To find the biaxial strain in the (001) plane giving SnF2 (P4_12_12) a density of 4.88 g/cm³ (tolerance 0.01 g/cm³), a series of LAK calculations was run in VASP 6.6.1. Runs are limited to -1, 0, +1 and +2 %.

The search starts at 0 %, with a result of 4.83 g/cm³.

Stretching a crystal usually lowers its density, and the value so far is too low. The next run accordingly uses -1 % and yields 4.88 g/cm³.

Result: -1 %, with 4.88 g/cm³. The target of 4.88 g/cm³ is met after two runs.